A target minimum direct gap among crystals of space group R-3m

The task is to find, among 12 crystals of space group R-3m, a crystal with a minimum direct gap of 2.90 eV, to within 0.10 eV. Each candidate is calculated separately with LDA in SIESTA. The crystal structures were relaxed beforehand with PBEsol, a different method from the one used for these values. We start from what is known. The following table lists the mean atomic mass of each candidate.

```
candidate  mean atomic mass (u)
Zr3HfO8                    48.3
ScGaN2                     35.7
NaTlO2                     64.8
Pb5Te2S3                  138.7
ZnSiN2                     30.4
Zr3SiO8                    35.8
YSc2In2N5                  47.8
YSc2Al2N5                  30.3
SiC4                       15.2
YSc2Ga2N5                  38.8
SiGe3                      61.5
TiSi3O8                    21.7
```

Among crystals of space group R-3m, a higher mean atomic mass has mostly gone with a smaller minimum direct gap in earlier results. This helps us decide which candidate to try.

The search opens with YSc2Ga2N5, whose minimum direct gap turns out to be 1.48 eV. The value is below the target. We therefore choose SiC4, which has a lower mean atomic mass of 15.2 u, and obtain 2.87 eV. We are now within the tolerance, so this is the crystal the search was meant to find.